The goal is a volume per atom of 21.10 Å³, with a tolerance of 0.90 Å³. We go through 15 crystals of two elements one at a time and calculate the volume per atom with r2SCAN+rVV10 in VASP 6.6.1.

The following table gives the mean atomic mass of the candidates, known before the search.

| candidate | structure | mean atomic mass (u) |
|---|---|---|
| GaN | zinc blende | 41.87 |
| SiC | wurtzite | 20.05 |
| TiO | NiAs type | 31.93 |
| PbS | Cmcm | 119.63 |
| AgCl | Cmcm | 71.66 |
| InP | rock salt | 72.90 |
| NaF | rock salt | 20.99 |
| PbS | CsCl type | 119.63 |
| GaN | CsCl type | 41.87 |
| EuS | rock salt | 92.01 |
| Al2O3 | Pnnm | 20.39 |
| AlNi | CsCl type | 42.84 |
| TiAl | CsCl type | 37.42 |
| KBr | rock salt | 59.50 |
| CsH | rock salt | 66.96 |

Among crystals of two elements, a higher mean atomic mass mostly goes with a larger volume per atom, according to earlier results. The search uses this to choose among the candidates. For the first candidate, EuS, the calculation yields a volume per atom of 24.66 Å³. The result lies above the target. We move to a lower mean atomic mass and take InP (72.90 u), which yields 20.51 Å³. This crystal is the one the search looks for, so the search ends here.